## Adjustment of pressure to reach a target mean nearest-neighbour distance in CaTiO3 (cubic perovskite)

The search concerns CaTiO3 (cubic perovskite) and asks which pressure brings its mean nearest-neighbour distance to 2.050 Å, within 0.002 Å. The answer is obtained from PBEsol calculations in VASP 6.6.1. Calculations are available only at 0, 4, 8, 12 and 16 GPa.

Starting at 0 GPa, the calculation gives 2.081 Å. Because pressure usually brings the atoms closer together, a value that is too high points to 4 GPa as the next setting. This run gives 2.067 Å.

A straight line through the two most recent results suggests the target near 8.9 GPa. The closest available setting is at 8 GPa, and there the value is 2.055 Å. The last step moved the value in the right direction but not far enough. The next run is at 12 GPa, further along, and gives 2.043 Å. The target of 2.050 Å lies between the results for 8 GPa and 12 GPa, which are neighbouring settings, but neither result is within the tolerance. The closer of the two is 8 GPa, with 2.055 Å. Linear interpolation between the two results reaches the target at about 9.7 GPa.